## Locating a wanted volume per atom among crystals that contain indium

The search covers 10 crystals that contain indium and seeks a volume per atom of 13.7 Å³, within 0.7 Å³, using MACE-MPA-0 in MACE for one candidate after another.

The table below gives the known mean atomic mass for all candidates.

| candidate | structure | mean atomic mass (u) |
|---|---|---|
| AlGaIn2As3N | Pm | 70.64 |
| Sc2InN3 | Immm | 41.13 |
| In4SiPb | R3m | 115.76 |
| Ca6InAg | P-6m2 | 57.89 |
| Ga3InSb4 | Pmm2 | 101.38 |
| AlIn3Sb3P | Pmm2 | 95.96 |
| Y2GaInO6 | R3 | 45.83 |
| GaInAs2 | F-43m | 83.60 |
| GaIn3P4 | Amm2 | 67.26 |
| LaLuIn2O6 | R32 | 63.95 |

The search relies on a trend from earlier results for crystals that contain indium: where the mean atomic mass is higher, the volume per atom is mostly larger as well.

A calculation for In4SiPb, the first candidate, gives a volume per atom of 28.3 Å³. Since the value lies above the target, the search picks AlGaIn2As3N, whose mean atomic mass of 70.64 u is lower. It gives 22.5 Å³. That is too high, so the next candidate has a lower mean atomic mass: Sc2InN3, with a mean atomic mass of 41.13 u. It gives 11.9 Å³. By a linear estimate, the target corresponds to a mean atomic mass of about 46.14 u. Of the candidates left, Y2GaInO6 with 45.83 u comes closest and returns 13.2 Å³. This crystal is the one the search looks for, so the search stops here.